At which strain along a shortest lattice vector under uniaxial stress does the electron affinity of PdPtSe2S2 (single layer) come to 4.09 eV, within 0.01 eV? To answer this, PBEsol calculations are run in VASP 6.6.1 at several settings. Only the settings 0, +0.75, +1.5 and +2.25 % can be computed.

A first run is made at +0.75 %. It gives 4.14 eV. This is above the target, and a single run does not show which way to move, so a second run is made at +2.25 %. It gives 4.27 eV. A straight line through the last two runs reaches the target at about +0.17 %. The nearest available setting is 0 %, which gives 4.09 eV. This result is within the tolerance, so the search ends here.